The question is at what thickness of a film with (11-20) faces the ionisation energy of In2SbAs (R3m) reaches 4.96 eV, to within 0.01 eV. It is answered by calculations with PBEsol in VASP. For reference, the available settings are 4.5, 6.7, 8.9 and 11.2 Å, and no others.

At 11.2 Å the calculation returns 4.69 eV. As the opening run used the end-most setting and the result was too low, the search can only go one way from here. 6.7 Å gave 4.77 eV. Right direction, too short a step. Moving on to 4.5 Å gives 4.96 eV. This meets the target of 4.96 eV to within the tolerance, and the search ends.

Table of runs below, listed in the order they were carried out.

| thickness (Å) | ionisation energy (eV) |
|---|---|
| 11.2 | 4.69 |
| 6.7 | 4.77 |
| 4.5 | 4.96 |